### Finding the share of Zn replaced by Mg that gives ZnSiN2 (R3m) a target shear modulus

At which share of Zn replaced by Mg does the shear modulus of ZnSiN2 (R3m) reach 90.78 GPa, within 0.50 GPa? Calculations with PBE+D3(BJ) in the unnamed plane-wave code answer this. Only the settings 0, 33.3, 66.7 and 100 % are available for the runs, so the answer has to be one of these.

At 100 %, the first calculation gives 82.16 GPa. Next comes 66.7 %, which gives 87.13 GPa. It is chosen because the first run, made at the extreme setting, gave a value that was too low, so only settings on the opposite side are left to try. A linear estimate based on the last two runs gives about 42 %. Running at the nearest setting, 33.3 %, yields 90.68 GPa. This meets the target of 90.78 GPa within the tolerance, and the search ends.